Which of 8 films that contain platinum has a maximum atomic spin moment of 1.1 μB, within 0.1 μB? We calculate the maximum atomic spin moment one candidate at a time with LDA in VASP 6.6.1. The calculations start from structures already relaxed with PBE.

From earlier calculations we already know the density of states near the Fermi level of every candidate. The table collects these values.

```
candidate      crystal structure                    film  DOS within 0.2 eV of the Fermi level (states/eV per atom)
Fe2CoPt(010)                Immm                   6.4 Å                                                       1.17
Ni2PtRu(100)                   –  9 Å, Ru at the surface                                                       1.98
Ni2PdPt(100)                   –  9 Å, Pd at the surface                                                       1.78
NiPt(100)                      –  9 Å, Pt at the surface                                                       1.85
VPt3(111)             Cu3Au type                   6.8 Å                                                       1.30
Ni3Pt(111)            Cu3Au type                   8.4 Å                                                       1.91
MnFeCoPt(110)               P4mm                   8.2 Å                                                       0.83
Ni2CuPt(100)                   –  9 Å, Cu at the surface                                                       1.53
```

We let earlier results guide the choice: for films that contain platinum, the maximum atomic spin moment is mostly smaller where the density of states near the Fermi level is higher. The first candidate is Ni2PdPt(100), and its maximum atomic spin moment comes out as 0.8 μB. We need a lower density of states near the Fermi level and take Ni2CuPt(100), with 1.53 states/eV per atom. It returns 0.6 μB. With Ni2CuPt(100), the value moves the wrong way, which shows that the density of states near the Fermi level is not the only factor. We keep searching. Since the value is too low, we choose Fe2CoPt(010), with a lower density of states near the Fermi level of 1.17 states/eV per atom, and obtain 2.8 μB. Too high, so we turn to a higher density of states near the Fermi level and pick VPt3(111) (1.30 states/eV per atom). The result is 1.1 μB. The answer is VPt3(111): its value of 1.1 μB meets the target of 1.1 μB after four runs.